The question is at which biaxial strain in the (0001) plane the density of PdTe2 (CdI2 type) reaches 8.16 g/cm³, within 0.01 g/cm³. Calculations with PBEsol in VASP answer it. Calculations can be performed at 0, +1.2, +2.4 and +3.6 % and at no other setting.

The first run is made at 0 %. It gives 8.38 g/cm³. Status: the value is too high. Known relation: stretching a crystal usually lowers its density. Next setting: +2.4 %. Result: 8.22 g/cm³. A straight line through the last two runs reaches the target at about +3.3 %. The nearest available setting is +3.6 %. It gives 8.16 g/cm³. This lies within the tolerance. The search ends after three runs.